# What biaxial strain in the (001) plane brings the volume per atom of CoSi2 (fluorite) to a target value

At what biaxial strain in the (001) plane does CoSi2 (fluorite) get a volume per atom of 12.18 Å³, within 0.01 Å³? Calculations with LDA in CP2K answer that. As for the grid, it covers -1, -0.5, 0, +0.5 and +1 % and nothing in between, since no other settings could be run.

The first run, at +1 %, gives 12.33 Å³. The value so far is too high. Since stretching a crystal usually gives it more volume, the next setting to try is 0 %, which gave 12.22 Å³. Linearly, the last two runs point to about -0.36 %. I used -0.5 %, the nearest setting, and got 12.17 Å³. That matches 12.18 Å³ within tolerance, so the search is done.